# Searching crystals that contain aluminium for a target maximum zone-centre phonon frequency without LO shift

Using SevenNet with SevenNet-l3i5, we calculate the maximum zone-centre phonon frequency without LO shift of 11 crystals that contain aluminium one at a time, until one reaches 720.19 cm⁻¹ within 20.00 cm⁻¹.

The table below lists the mean atomic mass of each candidate, which is already known.

| candidate | structure | mean atomic mass (u) |
|---|---|---|
| NaNbAl2O6 | P4mm | 26.59 |
| AlGa3Sb2As2 | P-4m2 | 78.69 |
| Al6CuW | P4/mmm | 51.16 |
| ScAlIn2O6 | R3 | 39.76 |
| Al5CoCu | Cm | 36.77 |
| Ti3V3Al2C4 | P-3m1 | 33.20 |
| Al2Pd9Ge | P-3m1 | 90.36 |
| AlGaBi2 | P3m1 | 128.67 |
| Al2CoAg | P4/mmm | 55.19 |
| Al2CdSnO6 | P-6m2 | 38.11 |
| TiAlWMo | F-43m | 88.66 |

Guiding the search is a trend seen earlier in crystals that contain aluminium, whose members with a higher mean atomic mass mostly show a lower maximum zone-centre phonon frequency without LO shift.

For ScAlIn2O6, the first candidate, the result is 620.05 cm⁻¹. Since the result falls short, the next pick has a lower mean atomic mass: NaNbAl2O6 at 26.59 u, yielding 879.88 cm⁻¹. The linear estimate from the last two results is a mean atomic mass of about 34.68 u. Ti3V3Al2C4, with 33.20 u, is nearest among those left and gives 710.67 cm⁻¹. This crystal is the one sought, so the search ends after three runs.